The question is which strain along [010] under uniaxial stress brings the effective electron mass of BiSCl (Pnma) to 0.67 mₑ, within 0.01 mₑ. Calculations with PBEsol+D3(BJ) in VASP 6.6.1 answer it. These calculations start from structures relaxed with PBE+D3(BJ). The set of possible settings is limited to -4.5, -3, -1.5 and 0 %.

Starting at -3 % yields 0.70 mₑ. That is too high. The direction is not yet clear, so a second run follows at -1.5 %. It gives 0.75 mₑ. Fitting a straight line to the last two points puts the target at about -3.9 %. The run at -4.5 %, the nearest option, gives 0.67 mₑ. This matches the target within the tolerance. The search ends here.